Our question is simple to state: what strain along [0001] under uniaxial stress brings the transverse strain of Hf5CuSn3 (P6_3/mcm) to -0.455 %, to within 0.050 %? Calculations with PBEsol in VASP will tell us. Runs are available at -2.4, -1.2, +1.2 and +2.4 % and at no other settings.

We start at +1.2 % and get -0.230 %. It helps to recall that a crystal that is stretched in one direction usually shrinks across it. With the value too high, this points us toward +2.4 %, which gives -0.451 %. This result is close enough to the target, so the search stops after two runs.